Using the share of As replaced by Sb to bring the mean nearest-neighbour distance of AlAs (zinc blende) to a wanted value

For AlAs (zinc blende), we look for the share of As replaced by Sb at which the mean nearest-neighbour distance comes to 2.48 Å, allowing a deviation of 0.01 Å. Each run uses PBE in GPAW 26.7.0. Calculations are available only at the following settings: 0, 25, 50, 75 and 100 %.

The first run, at 50 %, gives 2.56 Å. This is too high. With one point we cannot tell which way to go, so a second run is made at 75 %. It gives 2.59 Å. Wrong direction, then. A run at 0 %, on the opposite side, gives 2.48 Å. Since this result is within the tolerance of the target, no further run is needed.